Selecting from crystals that contain indium by band gap

To find a crystal among 9 crystals that contain indium with a band gap of 2.2 eV, within 0.1 eV, the candidates were calculated one by one with rSCAN, using VASP. The table below lists the mean nearest-neighbour distance of the candidates, as obtained in earlier calculations.

| candidate | mean nearest-neighbour distance (Å) |
|---|---|
| InAg3 (Cu3Au type) | 2.959 |
| LaIn6 (P4/nbm) | 2.945 |
| ScAl2InN4 (P3m1) | 1.944 |
| AlGaIn2N4 (Pm) | 1.962 |
| Rb2NaInF6 (Fm-3m) | 2.288 |
| SrIn2Se4 (Cccm) | 2.680 |
| AlGa2InS6 (R3) | 2.396 |
| In3Ni2Pd (Cmmm) | 2.657 |
| AlInO2 (I4mm) | 1.978 |

In selecting candidates, I relied on the trend found earlier for crystals that contain indium: those with a larger mean nearest-neighbour distance mostly showed a smaller band gap.

Starting with Rb2NaInF6, the band gap was found to be 6.4 eV. This was too high, so a crystal with a larger mean nearest-neighbour distance was tried next: InAg3, with a mean nearest-neighbour distance of 2.959 Å. It gave 0.0 eV. Based on a linear estimate from the last two results, the target corresponded to a mean nearest-neighbour distance of about 2.728 Å. Next came SrIn2Se4, the nearest remaining candidate (2.680 Å), which gave 2.2 eV. This was the crystal that had been sought, and the search ended there.